Which of 14 crystals of space group R-3 has a bulk modulus of 77.6 GPa, within 6.0 GPa? The bulk modulus is calculated for one candidate at a time with PBE in Quantum ESPRESSO. Earlier calculations give the volume per atom of each candidate, as listed below.

| candidate | volume per atom (Å³) |
|---|---|
| Sc2AlBiO6 | 12.649 |
| Li2TaNbO6 | 10.847 |
| AlGaF6 | 12.122 |
| MgCoO3 | 9.641 |
| Li2NbBiO6 | 11.596 |
| MgGeO3 | 10.106 |
| La2AlBiO6 | 14.185 |
| CaPdBr6 | 29.982 |
| BePdF6 | 10.740 |
| Li2WGeO6 | 9.813 |
| Li2TaSbO6 | 10.815 |
| La2AlGaO6 | 11.679 |
| Cs8BaPbBr12 | 46.577 |
| Si | 18.212 |

The choice is guided by a trend seen in earlier results for crystals of space group R-3: those with a larger volume per atom mostly show a lower bulk modulus.

1. Starting with MgCoO3, the bulk modulus comes out at 167.7 GPa.
2. That is too high, so a crystal with a larger volume per atom comes next: CaPdBr6, whose volume per atom is 29.982 Å³. It gives 20.0 GPa.
3. A linear estimate places the target at a volume per atom of about 22.049 Å³. The nearest candidate still available is Si, with 18.212 Å³, and its result is 80.1 GPa.

Since the value is within the tolerance, this crystal is the answer, and no further crystals need to be checked.